Target: a maximum gap near the Fermi level of 0.82 eV, within 0.10 eV. The candidates are 13 indium-doped crystals. Their maximum gap near the Fermi level is calculated one by one with LDA in VASP 6.6.1.

The table below shows the change in volume per atom for each candidate. These values come from earlier calculations.

| candidate | crystal structure | defect | change in volume (%) |
|---|---|---|---|
| AlGa2AsP2 | P3m1 | In-doped, cell of 24 atoms | 2.0 |
| ZnCdSeS | P3m1 | In-doped, cell of 36 atoms | 1.1 |
| Al2O3 | R-3 | In-doped, cell of 40 atoms | 3.4 |
| ZnSiN2 | P3m1 | In-doped, cell of 36 atoms | 2.1 |
| MgZnSi2O6 | R3 | In-doped, cell of 40 atoms | 3.7 |
| ZnCd3S4 | P-43m | In-doped, cell of 32 atoms | 1.2 |
| MgGa2O4 | spinel | In-doped, cell of 28 atoms | 3.7 |
| HfGeO4 | Cmmm | In-doped, cell of 24 atoms | 4.1 |
| Si2GeO6 | C2 | In-doped, cell of 36 atoms | 2.9 |
| BaCdAsF | P4/nmm | In-doped, cell of 32 atoms | 0.8 |
| ZnGeP2 | I-42d | In-doped, cell of 40 atoms | 1.4 |
| Ge3Sn3N8 | Pm | In-doped, cell of 28 atoms | 0.7 |
| GaAlP2 | Cm | In-doped, cell of 32 atoms | 1.5 |

The candidates are indium-doped crystals. For such indium-doped crystals, earlier results link a larger change in volume per atom with a larger maximum gap near the Fermi level in most cases. The choice relies on this link. The first candidate is In-doped GaAlP2. Its maximum gap near the Fermi level comes out at 1.41 eV. This lies above the target. The search moves to a smaller change in volume per atom. The candidate is In-doped ZnCdSeS (1.1 %), and it gives 0.88 eV. The target is met by In-doped ZnCdSeS, with 0.88 eV. In all, two runs were made.